The goal is a strain normal to the plane of -2.00 % for AlNi6Pd (P4/mmm), within 0.20 %. We vary the biaxial strain in the (001) plane and calculate with PET-OMat-S in UPET 0.3.1. Calculations are available only at -1.6, -0.8, +0.8 and +1.6 %.

The first run, at -1.6 %, gives 1.93 %. So far the value is too high. The next setting is -0.8 %, chosen because a crystal that is stretched in a plane usually gets thinner across it. It gives 0.99 %. A straight line through the last two points meets the target near +1.74 %. We take +1.6 %, the nearest setting, which gives -2.12 %. This is within the tolerance of the target, so the search stops.